The task is to find the pressure at which the volume per atom of Si5Pb3C4 (P3m1) reaches 15.743 Å³, within 0.090 Å³. Calculations with PBEsol in Quantum ESPRESSO answer this. Calculations are available only at 0, 4, 8 and 12 GPa.

The first run is at 0 GPa. It gives 16.940 Å³. A result that is too high calls for a change of setting. The change is chosen because pressure lowers the volume per atom. 8 GPa is taken next. It yields 15.701 Å³. The target of 15.743 Å³ is reached within the tolerance. The search ends after two runs.